Which of 10 crystals that contain lanthanum has a band gap of 3.529 eV, within 0.200 eV? Band gap is calculated one candidate at a time with r2SCAN in the unnamed code. The table gives the volume per atom of each candidate, taken from earlier calculations.

```
candidate    structure  volume per atom (Å³)
LaInPd           P-62m                  24.2
KLaNb2O6        P4/mmm                  13.1
KLaTiO4         P4/nmm                  14.2
LaPb3       Cu3Au type                  30.3
LaYAl2O6         I-42m                  10.5
La2MgGeO6          R-3                  11.7
La2PN             R-3m                  22.9
LaTaSiGeO8       I-4m2                  12.2
La2C2SO             Cm                  21.1
LaSb2             Cmce                  31.2
```

For crystals that contain lanthanum, earlier results link a larger volume per atom mostly to a smaller band gap, which guides the next choice.

First candidate: La2PN, band gap 0.000 eV. That is too low, so the next candidate has a smaller volume per atom: La2MgGeO6, with 11.7 Å³. It gives 4.885 eV. By a straight line through the last two points, the target lies near 14.8 Å³ in volume per atom. KLaTiO4 (14.2 Å³) is nearest and gives 2.900 eV. The last two results, joined by a straight line, reach the target at a volume per atom of approximately 13.4 Å³. The next candidate is therefore KLaNb2O6 (13.1 Å³), giving 0.000 eV. KLaNb2O6 moved away from the target, against the rule of thumb, so volume per atom is not all that counts. The search continues. Since the value is too low, the search turns to a smaller volume per atom, choosing LaTaSiGeO8 (12.2 Å³). It gives 3.593 eV. This crystal meets the target of 3.529 eV within tolerance. Search ends.